# Locating a given defect formation energy among point defects in crystals that contain tantalum

A search was made among 10 point defects in crystals that contain tantalum for a defect formation energy of 1.547 eV, within 0.200 eV, with each candidate calculated in turn using r2SCAN in VASP. Values of the maximum shift of a host atom for each candidate were available from earlier calculations and are listed in the following table.

```
candidate   crystal structure                                                             defect  max. shift of a host atom (Å)
TaNbP2                     Cm                                   H interstitial, cell of 25 atoms                            0.0
ZrTaSi2                  R-3m                                       Si vacancy, cell of 27 atoms                            0.1
TaWO4                    Cmmm                 O vacancy (next to 1 Ta and 2 W), cell of 23 atoms                            0.2
TaBiSN2                 P-6m2                                       Bi vacancy, cell of 29 atoms                            0.4
Ta5Si3                 I4/mcm                         Ta vacancy (4-fold site), cell of 31 atoms                            0.2
ZrHfTa2Si4               Pmm2                                       Hf vacancy, cell of 31 atoms                            0.2
Ta2Al5Ag               P4/mmm        Ta-on-Al antisite (next to 8 Al and 4 Ta), cell of 32 atoms                            0.1
HfTaSi2                P4/mmm                                       Hf vacancy, cell of 31 atoms                            0.1
Ti2TaNbRu4               R-3m  Nb-on-Ru antisite (next to 1 Nb, 3 Ta and 4 Ti), cell of 32 atoms                            0.1
Li3TaO4                 I-43m                O vacancy (next to 5 Li and 1 Ta), cell of 31 atoms                            0.2
```

For point defects in crystals that contain tantalum, previous results indicated that the maximum shift of a host atom and the defect formation energy mostly rose together, those with a larger maximum shift of a host atom having a higher defect formation energy. This informed the selection. Starting with the O vacancy in Li3TaO4, the calculation gave 7.179 eV. To lower the result, a candidate with a smaller maximum shift of a host atom was selected, namely the H interstitial in TaNbP2 (0.0 Å). It gave -0.001 eV. Being too low, the result led to the choice of the Si vacancy in ZrTaSi2, a crystal with a larger maximum shift of a host atom of 0.1 Å, which yielded 1.613 eV. This result identified the crystal that had been sought, after three runs.